## Searching among crystals that contain phosphorus for a crystal with a chosen minimum direct gap

Calculations at the r2SCAN level in the unnamed code are used here to find, one by one, which of 11 crystals that contain phosphorus has a minimum direct gap of 0.59 eV, within 0.07 eV.

Listed here is formation energy for the candidates, as found in earlier calculations.

| candidate | formation energy (eV/atom) |
|---|---|
| Al2GaInP4 (P3m1) | −0.5665 |
| In5As4P (Imm2) | −0.3866 |
| Ge3Sn3P8 (R3) | 0.1936 |
| Al2AsP (Cm) | −0.6866 |
| Al5AsP3N (R3m) | −0.6570 |
| MgGeP2 (I-42d) | −0.4018 |
| CaCdSn2P4 (I-4) | −0.3519 |
| Al3InAsP3 (Pmm2) | −0.6142 |
| Al2In2As3P (Amm2) | −0.5080 |
| Li2CuPS4 (I-4) | −0.8638 |
| Ga2BP3 (Imm2) | −0.3759 |

Guiding the choice is a rule from earlier results for crystals that contain phosphorus: as formation energy rises, minimum direct gap mostly falls. The search begins with Al2AsP, which gives 2.09 eV. Since the result is above the target, CaCdSn2P4 is chosen next for its higher formation energy of −0.3519 eV/atom. Its result is 1.12 eV. Too high. Next is Ge3Sn3P8, whose formation energy of 0.1936 eV/atom is higher, with a result of 0.30 eV. Closest so far is Ge3Sn3P8, at 0.30 eV. Based on the results and the search rule, the wanted formation energy lies between −0.3519 eV/atom and 0.1936 eV/atom, but none of the candidates still untried falls there. The search is therefore closed without a match.